We sought which of 11 crystals that contain aluminium has a mean nearest-neighbour distance of 2.791 Å, within 0.040 Å, calculating the mean nearest-neighbour distance one candidate at a time with PBEsol in VASP 6.6.1.

The previously known mean atomic masses of the candidates are collected in the following table.

```
candidate    structure  mean atomic mass (u)
AlAu             Fd-3m                111.98
Ta2AlC3           Cmcm                 70.82
Al3Cu3Ir2         C2/m                 82.00
Al2Ga2InSb5        R3m                 91.70
ScAlFe2O6           R3                 27.96
Al2O3           Cmc2_1                 20.39
AlIn3S4             Pm                 62.46
YAlIn2N4          R-3m                 50.19
TiTaAlC          P-3m1                 66.95
ScAlBi2O6         C2/m                 58.59
Al2B2PN3          Fmm2                 18.57
```

Earlier results for crystals that contain aluminium show that those with a higher mean atomic mass mostly have a larger mean nearest-neighbour distance. This guides the choice among the candidates.

Calculated first, AlIn3S4 has a mean nearest-neighbour distance of 2.443 Å. Since the result falls short of the target, we moved to a higher mean atomic mass and calculated Al2Ga2InSb5 (91.70 u), obtaining 2.673 Å. On a linear estimate, the target should be met at a mean atomic mass near 106.70 u. AlAu, with a mean atomic mass of 111.98 u, is the nearest of the remaining crystals and gives 2.794 Å. This crystal is therefore the one that was looked for, and the search ends after three runs.